To find which of 9 crystals of three elements reaches a mean nearest-neighbour distance of 2.7409 Å within 0.0500 Å, calculations with PBE in VASP 6.6.1 are made candidate by candidate.

Each candidate's mean atomic mass is known beforehand and appears in the table below.

```
candidate,structure,mean atomic mass (u)
Y2SiO5,Cmcm,35.74
Sc4In3N7,C2/m,44.45
Fe2Ni3Au3,P-4m2,109.83
LaLuSe3,P2_1/m,110.16
K2AuBi,F-43m,121.04
BaBrF,P4/nmm,78.74
Ga2HgS4,P-42m,66.90
NbGaO4,Pmc2_1,37.77
CaPbTe2,P4/mmm,125.62
```

The choice is guided by earlier results for crystals of three elements: in these, a higher mean atomic mass mostly comes with a larger mean nearest-neighbour distance.

The first candidate is Sc4In3N7, and its mean nearest-neighbour distance comes out as 2.2479 Å. That is too low, so a crystal with a higher mean atomic mass comes next: BaBrF, whose mean atomic mass is 78.74 u. It gives 2.9392 Å. On a straight line through the two latest results, the target lies near a mean atomic mass of 68.90 u. Among the remaining candidates, Ga2HgS4 (66.90 u) is closest and yields 2.3595 Å. No crystal was found. According to the guiding rule and the values computed so far, the wanted structure should have a mean atomic mass between 66.90 u and 78.74 u, but no untried candidate has a value in that range. The closest result was the 2.9392 Å obtained for BaBrF.